There are 12 crystals with the zinc-blende structure to choose from. We want one whose transverse speed of sound is 3.586 km/s, to within 0.100 km/s. The transverse speed of sound is calculated for each candidate in turn, with UPET at the PET-MAD-S 1.6 level. Known values of mean atomic mass for the candidates:

| candidate | mean atomic mass (u) |
|---|---|
| CuI | 95.2 |
| GaAs | 72.3 |
| AlN | 20.5 |
| BeSe | 44.0 |
| AlAs | 51.0 |
| SiSn | 73.4 |
| BAs | 42.9 |
| InBi | 161.9 |
| ScN | 29.5 |
| AlP | 29.0 |
| MgO | 20.2 |
| AlSb | 74.4 |

The choice is guided by earlier results for crystals with the zinc-blende structure. They show that a higher mean atomic mass mostly comes with a lower transverse speed of sound.

The first candidate is CuI. Its transverse speed of sound comes out as 1.648 km/s.

Too low. We move to a lower mean atomic mass and try BAs (42.9 u). The result is 4.796 km/s.

The last two results suggest, by a straight line, a mean atomic mass of about 63.0 u. Among those left, GaAs is nearest with 72.3 u. It yields 2.784 km/s.

A straight line through the last two points hits the target near a mean atomic mass of 60.6 u. The best remaining match is AlAs, at 51.0 u. Its result is 3.295 km/s.

Drawing a straight line through the last two results gives a mean atomic mass of about 38.9 u. We pick BeSe, whose mean atomic mass of 44.0 u is closest. It gives 3.630 km/s.

This is the crystal the search was after. It took five runs to find it.